Which of 14 crystals that contain zirconium has a band gap of 1.5 eV, within 0.2 eV? The band gap is calculated one candidate at a time with HSE06 in VASP 6.6.1. Relaxation of the structures was done earlier with r2SCAN, not with the method used here.

We already have the mean atomic mass for every candidate, as follows.

```json
[
  {"candidate": "Zr3SnO8 (I-42m)", "mean atomic mass (u)": 43.36},
  {"candidate": "ZrHfRu2N4 (P2/m)", "mean atomic mass (u)": 65.99},
  {"candidate": "ZrSiGe4Sn2 (Pm)", "mean atomic mass (u)": 80.91},
  {"candidate": "Zr2HfVN4 (Pmm2)", "mean atomic mass (u)": 58.49},
  {"candidate": "ZrNbWC3 (P3m1)", "mean atomic mass (u)": 67.33},
  {"candidate": "ZrNiO3 (R3c)", "mean atomic mass (u)": 39.58},
  {"candidate": "ZrTi2Pb3O9 (Pmm2)", "mean atomic mass (u)": 63.50},
  {"candidate": "ZrSnO4 (I4_1/a)", "mean atomic mass (u)": 45.66},
  {"candidate": "ZrPdTe4 (P-3m1)", "mean atomic mass (u)": 118.01},
  {"candidate": "ZrTi2Pb3O9 (P4/mmm)", "mean atomic mass (u)": 63.50},
  {"candidate": "BaZrTiSnO6 (P4mm)", "mean atomic mass (u)": 49.11},
  {"candidate": "SrZrVPbO6 (F-43m)", "mean atomic mass (u)": 53.30},
  {"candidate": "Zr2HfTiO8 (I-4)", "mean atomic mass (u)": 44.73},
  {"candidate": "ZrHfSi2O8 (Pmmm)", "mean atomic mass (u)": 37.82}
]
```

Earlier results for crystals that contain zirconium show that those with a higher mean atomic mass mostly have a smaller band gap. This guides the choice.

ZrTi2Pb3O9 (P4/mmm) is calculated first. The band gap is 2.8 eV. Too high. Next is ZrSiGe4Sn2, whose mean atomic mass is higher at 80.91 u. The result is 0.4 eV. Drawing a straight line through the last two results gives a mean atomic mass near 72.93 u. Next is ZrNbWC3, with 67.33 u. It gives 0.0 eV. For ZrNbWC3, the value moved the wrong way. The mean atomic mass is therefore not the only factor. The search goes on. To bring the value up, a crystal with a lower mean atomic mass is chosen. This is ZrHfRu2N4 (65.99 u), which gives 1.6 eV. That is within the tolerance, so this crystal is the one sought. The search took four runs.